Among 16 crystals of space group P2, we seek one whose band gap is 7.29 eV, to within 0.20 eV. Runs in VASP with r2SCAN give the band gap candidate by candidate. A prior relaxation with PBEsol supplies the structures used here. The following list shows the mean atomic mass, known for all candidates.

| candidate | mean atomic mass (u) |
|---|---|
| AlCuW2O8 | 49 |
| ZnHgSe2 | 106 |
| ZrHfSiGeO8 | 42 |
| YScTa2O8 | 52 |
| Hf2TiVO8 | 49 |
| LuYTa2O8 | 63 |
| HfTaMoSi6 | 69 |
| SnCO4 | 32 |
| Hf2TiNbO8 | 52 |
| HfTi2WO8 | 49 |
| ZrHfTiSiO8 | 39 |
| ZrHfGe2O8 | 45 |
| Hf2Ti2CN | 80 |
| Sr2Al5Ga3 | 52 |
| SiCO4 | 17 |
| Hf2TiTaO8 | 59 |

The choice follows a trend seen in earlier results for crystals of space group P2. Those with a higher mean atomic mass mostly have a smaller band gap.

The search begins with HfTaMoSi6, whose band gap is 0.00 eV. Since the value is too low, we choose SiCO4, whose mean atomic mass is lower at 17 u. Its result is 7.27 eV. That is within the tolerance, so this crystal is the one sought. The search stops here.